We want the shear strain between [100] and [001] that brings the mean nearest-neighbour distance of Fe4Co3Ni (P4/mmm) to 2.403 Å, give or take 0.001 Å. Calculations with PBEsol, run in Quantum ESPRESSO, are used to find it. Worth bearing in mind that runs are limited to 0, +1.12, +2.25 and +3.38 %.

We begin at 0 %, which gives 2.422 Å.

Value too high on the first run, at the limit of the range. With only one side left to try, +2.25 % is the obvious next step. It returns 2.404 Å.

That is near enough to 2.403 Å. Search finished after two runs.